Here the in-plane stress of InAgAsCl (I2_12_12_1) should come out at -0.4 GPa, within 0.1 GPa. The unknown is the biaxial strain in the (001) plane. We search for it with optB88-vdW runs in CP2K. Calculations can be run at -2, -1, +1 and +2 %, and at no other setting.

Run one, at +2 %, returns 0.7 GPa.

The current value is too high. It is known that more stretching needs more tensile stress. This points towards -1 %, which gives -0.3 GPa.

The result falls within the tolerance. No further runs are needed.